Using PySCF with PBEsol, a series of runs is made to locate the pressure at which the band gap of Na2Se (antifluorite) matches 2.251 eV to within 0.010 eV. It should be borne in mind that the workflow permits runs at 0, 1, 2 and 3 GPa alone.

The search begins at 0 GPa, where the value is 1.963 eV. Next is 1 GPa, which gives 2.069 eV. It was chosen because the first run, at an extreme of the range, gave a value below the target, so only one side of the range was left to search.

Fitting a straight line to the last two results puts the target at roughly 2.7 GPa. The closest setting that can be used is 3 GPa, and it gives 2.254 eV. The target is reached to within tolerance, and the search ends.

The runs described above are listed in the table below in the order in which they were carried out.

| pressure (GPa) | band gap (eV) |
|---|---|
| 0 | 1.963 |
| 1 | 2.069 |
| 3 | 2.254 |